Tuning the formation energy of RuGe (P2_13) by share of Ru replaced by Mo

The question is at which share of Ru replaced by Mo the formation energy of RuGe (P2_13) equals -0.1923 eV/atom, to within 0.0100 eV/atom. It is answered by r2SCAN calculations carried out in VASP. Runs are available only at the following settings: 0, 25, 50, 75 and 100 %.

At 50 %, the calculated value is -0.1493 eV/atom. Since the value exceeds the target and a single point gives no slope, a run at 0 % follows. Result: -0.2712 eV/atom. A straight line through the last two runs reaches the target at about 32 %. The nearest available setting is 25 %, which gives -0.1945 eV/atom. This meets the target within the tolerance, which concludes the search.